## Progress on adjusting biaxial strain in the (001) plane to bring the minimum direct gap of SiGe (zinc blende) to a target value

Using LDA in CP2K 2026.2, we search for the biaxial strain in the (001) plane that brings the minimum direct gap of SiGe (zinc blende) to 2.071 eV, accepting any result within 0.020 eV. The calculations can be done at -1, -0.5, 0, +0.5 and +1 % and at no other settings.

The first run, at 0 %, gives 2.133 eV. This is too high. A single run says nothing about which way the value moves, so we tried +1 % as well and got 1.901 eV. The last two runs define a straight line that crosses the target at about +0.27 %. At +0.5 %, the closest setting we can use, the result is 2.017 eV. The target of 2.071 eV lies between the results for 0 % and +0.5 %, which are neighbouring settings, but neither result falls within the tolerance. The closest is +0.5 %, at 2.017 eV. A straight line between the two results reaches the target at about +0.27 %.